Searching crystals that contain cadmium for a target minimum direct gap

Among 17 crystals that contain cadmium, we look for one with a minimum direct gap of 1.55 eV ± 0.08 eV. Candidates are calculated one by one with PBEsol in Elk. The crystal structures had been relaxed with PBE before these calculations.

The mean atomic mass of each candidate is already known:

```
candidate,structure,mean atomic mass (u)
CdZnS2,P3m1,60.48
KCdCl3,cubic perovskite,51.57
MgCdS2,R3m,50.21
Li2CdSiSe4,I-4,58.78
Cd2SeS,P3m1,83.96
Li2CdSiTe4,I-4,83.10
Zn3CdSe2S2,P3m1,66.33
ZnCdSe2,R3m,83.93
CdS,NiAs type,72.23
Cd3TeS2,I-4m2,88.16
ZnCd3Se4,P-43m,89.81
MgCdSeS,P3m1,61.94
CdS,P6_3mc,72.23
CdSiAs2,I-42d,72.58
ZnCdTe2,R3m,108.25
Mg3CdTe4,P-43m,86.97
RbCdCl3,cubic perovskite,60.85
```

The choice follows a trend from earlier results for crystals that contain cadmium: where the mean atomic mass is higher, the minimum direct gap is mostly smaller. KCdCl3 is calculated first and gives 2.29 eV. To bring the value down, the next choice has a higher mean atomic mass: Zn3CdSe2S2, with 66.33 u, giving 0.60 eV. By a linear estimate, the target corresponds to a mean atomic mass of about 58.03 u. The next candidate is Li2CdSiSe4, nearest at 58.78 u, which gives 2.29 eV. A linear estimate from the last two results places the target near a mean atomic mass of 62.09 u. The closest candidate left is MgCdSeS, at 61.94 u, which yields 1.50 eV. That matches the target of 1.55 eV, and the search among the crystals stops here.